# Finding the share of Cl replaced by Br that gives TiCdCl6 (single layer) a target formation energy

This search asks at which share of Cl replaced by Br the formation energy of TiCdCl6 (single layer) reaches -1.55 eV/atom, within 0.02 eV/atom. PET-OMat-S calculations in UPET 0.3.1 answer it. For this question, the data set offers runs at 0, 16.7, 50, 83.3 and 100 % and nowhere else.

A first run at 16.7 % returns -1.50 eV/atom. That is too high, and one run does not show which way to go, so a second run follows at 50 %. It gives -1.38 eV/atom. From a linear estimate through the last two points, the target lies near 3 %. We take 0 %, the nearest setting, and get -1.56 eV/atom. The result is close enough to the target, and no further run is needed.